Among 12 crystals that contain tin, a crystal with a Young's modulus of 89.7 GPa (tolerance 4.0 GPa) is sought. Candidates are calculated one after the other with LDA using CP2K. The table below lists the candidates together with their formation energy, as obtained in earlier calculations.

| candidate | structure | formation energy (eV/atom) |
|---|---|---|
| ZnCdSn2Sb4 | I-4 | -0.01 |
| Si6SnC | R3m | 0.28 |
| Cd2Sn2TeSe3 | P4/mmm | -0.36 |
| Si4GeSn | I-4m2 | 0.08 |
| LaSn2Pb | P4/mmm | -0.56 |
| Cs2HgSnTe4 | I-42m | -0.61 |
| TiSnSe2S2 | C2/m | -0.80 |
| GeSn2Se4 | C2/m | -0.26 |
| GeSn2C | P-4m2 | 0.69 |
| Ge4Sn | I-4m2 | 0.04 |
| SnC | rock salt | 1.44 |
| Sn6SeS5 | P-3m1 | -0.47 |

The choice is guided by earlier results for crystals that contain tin, in which the Young's modulus is mostly higher where the formation energy is higher.

The search is begun with TiSnSe2S2, for which 53.1 GPa is obtained.

Since the result is too low, a higher formation energy is required. The candidate Sn6SeS5 (-0.47 eV/atom) gives 92.4 GPa.

This is the crystal that was sought, and the search ends after two runs.